This entry seeks the biaxial strain in the (0001) plane at which AlInS3 (R3c) has a band gap of 1.78 eV. A deviation of 0.01 eV is accepted. The runs use optB86b-vdW in VASP. The crystal structures had been relaxed beforehand with PBEsol. The permitted settings are -2, -1, 0, +1 and +2 %. Runs at other settings are not possible.

A first calculation at 0 % yields 1.66 eV. This is too low. One run does not show which way to go. A second run at +2 % gives 1.43 eV. A straight line through the last two runs reaches the target at about -1.0 %. The nearest available setting is -1 %. It gives 1.74 eV. More of the same change is needed. At -2 % the value is 1.81 eV. The settings -2 % and -1 % are neighbours among those available. The target of 1.78 eV lies between their results. Neither result is within the tolerance. The closer of the two is -2 %, with 1.81 eV. A straight line between the two results reaches the target at about -1.6 %.

Every run is listed in the table that follows. The rows keep the order in which the runs were made.

| strain (%) | band gap (eV) |
|---|---|
| 0 | 1.66 |
| 2 | 1.43 |
| -1 | 1.74 |
| -2 | 1.81 |